Which of 13 crystals of space group P3m1 has a minimum direct gap of 2.74 eV, within 0.08 eV? Candidates are calculated one at a time with r2SCAN in the unnamed plane-wave code.

Earlier calculations provide the mean nearest-neighbour distance for every candidate. The following table collects these values.

| candidate | mean nearest-neighbour distance (Å) |
|---|---|
| Sr3SiS | 3.044 |
| KLuMgH6 | 2.008 |
| YAl3In2N6 | 2.172 |
| Zn2Pb2TeSe2S | 2.600 |
| HfCdN2 | 2.179 |
| Cd3TeSe2 | 2.683 |
| Mg3TeSeS | 2.566 |
| LiCuIBr | 2.531 |
| Al6SbAs5 | 2.472 |
| AlGa2As3 | 2.453 |
| ZnCdHgTe3 | 2.743 |
| Al2GaAs2P | 2.413 |
| Mg2ZnCdS4 | 2.420 |

We rely on a trend found in earlier results for crystals of space group P3m1. A larger mean nearest-neighbour distance there mostly comes with a smaller minimum direct gap. This trend informs which candidate to try.

For AlGa2As3, the first candidate, the minimum direct gap is 1.25 eV. The result is below the target. A smaller mean nearest-neighbour distance is chosen next: KLuMgH6, with 2.008 Å, which gives 2.69 eV. The result agrees with the target of 2.74 eV within the tolerance. This crystal is the one looked for.